Which of 10 crystals of four elements has a Debye temperature of 437 K, within 20 K? To answer this, the candidates are calculated one at a time with PET-OMAD-S in UPET 0.3.1.

For each candidate, the volume per atom is already known from earlier calculations. The following table gives these values.

<table>
<tr><th>candidate</th><th>structure</th><th>volume per atom (Å³)</th></tr>
<tr><td>Cd4TeSe2S</td><td>P-42m</td><td>28.66</td></tr>
<tr><td>Ta3Nb3GaPt</td><td>R3</td><td>16.86</td></tr>
<tr><td>SrCaCu4Si4</td><td>Cmmm</td><td>16.29</td></tr>
<tr><td>Al6GaBN8</td><td>P-42m</td><td>9.95</td></tr>
<tr><td>Cd3HgTeSe3</td><td>P3m1</td><td>29.74</td></tr>
<tr><td>Zn2GaIn3O8</td><td>R-3m</td><td>12.14</td></tr>
<tr><td>K2InAgCl6</td><td>Fm-3m</td><td>27.05</td></tr>
<tr><td>ZrHfCN</td><td>Pm</td><td>12.05</td></tr>
<tr><td>Al2Ga4As3P3</td><td>P3m1</td><td>21.46</td></tr>
<tr><td>Ga2In2SbP3</td><td>Cmm2</td><td>24.67</td></tr>
</table>

Earlier work on crystals of four elements gives a rule. A larger volume per atom mostly means a lower Debye temperature. The search follows this rule. The search begins with Ga2In2SbP3, which gives 284 K. The value is too low. So the search moves to a smaller volume per atom. The next candidate is Al2Ga4As3P3 (21.46 Å³), which gives 365 K. By a linear estimate, the target needs a volume per atom of about 18.61 Å³. Among the remaining crystals, Ta3Nb3GaPt is closest (16.86 Å³). It gives 306 K. The value for Ta3Nb3GaPt does not follow the rule of thumb. It moved away from the target. Other factors besides the volume per atom matter. The search continues. Since we are below the target, we choose a crystal with a smaller volume per atom. Zn2GaIn3O8, at 12.14 Å³, gives 449 K. The value is close enough to 437 K. This crystal is therefore the answer.